Pressure required for a given density of LaAgO2 (P6_3/mmc)

Question: at which pressure does the density of LaAgO2 (P6_3/mmc) reach 6.631 g/cm³, within 0.100 g/cm³? Calculations with SevenNet-l3i5 in SevenNet are used to answer it. The settings at which a run can be performed are 0, 5, 10 and 20 GPa, and no intermediate values are available.

Starting point: 0 GPa, with a result of 5.843 g/cm³. 10 GPa is chosen next because the value so far is too low and pressure raises the density. It gives 6.400 g/cm³.

The direction was right, the step too short. A run at 20 GPa gives 6.881 g/cm³. The target of 6.631 g/cm³ lies between the results for 10 GPa and 20 GPa, two neighbouring settings, but neither result is within the tolerance. The search ends without a match. The closest result is 6.400 g/cm³, from 10 GPa. A straight line between the two results reaches 6.631 g/cm³ at about 14.8 GPa.